**Which of the single layers has the electron affinity we need**

This search covers 12 single layers and looks for an electron affinity of 3.6 eV within 0.1 eV, using WC as implemented in Quantum ESPRESSO for one candidate after another. The atomic positions and cell shapes used here were obtained earlier with r2SCAN. For each candidate, the band gap is known from earlier calculations and is given in the following table.

\begin{tabular}{lr}
\hline
candidate & band gap (eV) \\
\hline
Ge2Sb2S5 & 0.6 \\
CdBi2Te4 & 0.8 \\
ZnBr2 & 3.4 \\
In2Ge2S5 & 0.7 \\
Sc2Ge2S5 & 0.9 \\
WMoTe3S & 1.0 \\
PbBi2Te4 & 0.9 \\
BiSbTe3 & 0.7 \\
Ge2Bi2S5 & 0.7 \\
BiSbSe3 & 0.6 \\
MnBi2Te4 & 0.7 \\
Bi2Sb2Te3Se3 & 0.4 \\
\hline
\end{tabular}

A useful guide for single layers: in earlier results, a larger band gap mostly came with a smaller electron affinity. We choose candidates with this in mind.

We start with Ge2Bi2S5, which gives 5.2 eV. Above target, so we go to ZnBr2, whose band gap is larger at 3.4 eV. Result: 3.6 eV. That meets the target of 3.6 eV within the tolerance, and the search stops here.